At which biaxial strain in the (001) plane does the mean nearest-neighbour distance of Au2Pb (cubic Laves) reach 2.959 Å, within 0.002 Å? Runs with PBEsol in VASP answer this. Only the settings -1.5, -1, -0.5 and 0 % are available for calculation, and no values in between can be run.

The first run, at 0 %, gives 2.973 Å. It is known that stretching a crystal usually moves its atoms apart. Because the current value is too high, the next run used -1 % and obtained 2.945 Å. The last two runs, joined by a straight line, point to about -0.50 %. At -0.5 %, the nearest available setting, the result is 2.959 Å. This is within the tolerance. The search is complete after three runs.